# Search for the biaxial strain in its plane that gives YZrCl2 (single layer) a target mean nearest-neighbour distance

Target: a mean nearest-neighbour distance of 2.720 Å for YZrCl2 (single layer), within 0.001 Å, reached by adjusting the biaxial strain in its plane. Each run is a PBE calculation in the unnamed code. Only the settings 0, +1.2, +2.4 and +3.6 % can be used for runs.

The search begins at 0 %, which gives 2.706 Å. The value so far is too low. Since stretching a crystal usually moves its atoms apart, +1.2 % was run next. It gave 2.713 Å.

The last two runs, joined by a straight line, point to about +2.4 %. At +2.4 %, the nearest available, 2.720 Å is obtained. This is within the tolerance of the target, and the search ends.